The question is at which biaxial strain in the (001) plane the minimum direct gap of Zr3HfO8 (Pmm2) reaches 3.75 eV, within 0.03 eV. I answered it with vdW-DF-cx calculations in SIESTA. These values rest on structures relaxed with PBE. Runs are possible only at 0, +1, +2 and +3 %.

Starting at +3 % gives 3.55 eV.

With the first run at the limit of the range giving a value that was too low, every remaining setting lies on one side of it. Next in line was +2 %, which gave 3.76 eV. This lies within the tolerance of the target, which ends the search.